Search among 13 crystals of space group Pm for an effective hole mass of 1.160 mₑ, tolerance 0.060 mₑ. Method: rVV10 in the unnamed code, one candidate per run.

The table lists the band gap for each candidate, from earlier calculations.

| candidate | band gap (eV) |
|---|---|
| Bi4Te2SeS3 | 0.772 |
| SnPb5O6 | 0.849 |
| Ge4Sn4TeSe7 | 0.680 |
| ThSe2S | 0.965 |
| ZrTiSe2S4 | 0.338 |
| Ge7SnSe7S | 0.711 |
| Pt2Sn2Se5S3 | 0.409 |
| Al2Bi2Te3S3 | 0.408 |
| CrMo3O12 | 1.074 |
| Ge6Sn2Te3Se5 | 0.564 |
| Cr3WO12 | 1.141 |
| Bi4Se3S3 | 1.049 |
| Mo4Te3Se4S | 0.639 |

For crystals of space group Pm, earlier results show a trend: those with a larger band gap mostly have a larger effective hole mass. The search uses this.

We start with SnPb5O6. Result: 1.758 mₑ. Too high. Next is a crystal with a smaller band gap: Mo4Te3Se4S, at 0.639 eV. It gives 1.155 mₑ. The target was 1.160 mₑ. This crystal meets it, so the search stops.